We searched for the biaxial strain in the (001) plane that brings the volume per atom of VO2 (Pnma) to 11.22 Å³ within 0.02 Å³, using PBE in VASP. The possible settings are 0, +1.5, +3 and +4.5 %, and no others.

The run at 0 % comes first and gives 11.00 Å³. So far the result is too low, and stretching a crystal usually gives it more volume. The search therefore moves to +3 %, with 11.23 Å³. At +3 %, 11.23 Å³ meets the target of 11.22 Å³, after two runs. Interpolation between the runs gives about +2.87 % for exactly 11.22 Å³.